Selecting among crystals that contain silver by longitudinal speed of sound

Among 14 crystals that contain silver, one is sought whose longitudinal speed of sound is 2.366 km/s, within 0.100 km/s. Each candidate is calculated in turn, using MACE-MPA-0 in MACE. The following table gives the mean atomic mass of every candidate. This property is known in advance.

```
candidate           mean atomic mass (u)
SrAg4PbO4 (C2)                        79
Ag6SbPTe6 (R3m)                      112
In5Ag (P4/mmm)                       114
AgMo3 (Cu3Au type)                    99
TiAlAg (P3m1)                         61
Mg2InAgS4 (I-42m)                     50
Cu3AgAu2Sn2 (Amm2)                   116
NiAgPt2Si4 (Pm)                       84
TiAlAg (I4mm)                         61
Al3NiAg (R3m)                         50
AlGaAg2S4 (I-4)                       55
TiAlAg2 (P4/mmm)                      73
Al2Ag2SO3 (C2)                        44
AgIrGe2 (Pmn2_1)                     111
```

Among crystals that contain silver, the mean atomic mass and the longitudinal speed of sound mostly move in opposite directions. So a higher mean atomic mass points to a lower longitudinal speed of sound. This guides the next choice.

The search starts with Mg2InAgS4. It gives 4.629 km/s.

This is too high. So the next candidate should have a higher mean atomic mass. It is AgIrGe2, with a mean atomic mass of 111 u. It gives 3.943 km/s.

Since this is too high, In5Ag is chosen next. Its mean atomic mass, 114 u, is higher. It gives 2.398 km/s.

This is the crystal that was looked for. The search ends here.